For Ti2SiGe (C2/m), we look for the biaxial strain in the (001) plane that gives a Fermi velocity of 3.475 ×10⁵ m/s (within 0.020 ×10⁵ m/s). Calculations with PBE in VASP 6.6.1 will tell us. The available settings are -1.2, 0, +1.2 and +2.4 %. No values in between can be computed here.

Our starting point is 0 %. There the value is 3.388 ×10⁵ m/s. The result lies below the target. One run gives no direction, so we test -1.2 %. That gives 3.469 ×10⁵ m/s. The result lies within the tolerance. The search is over after two runs.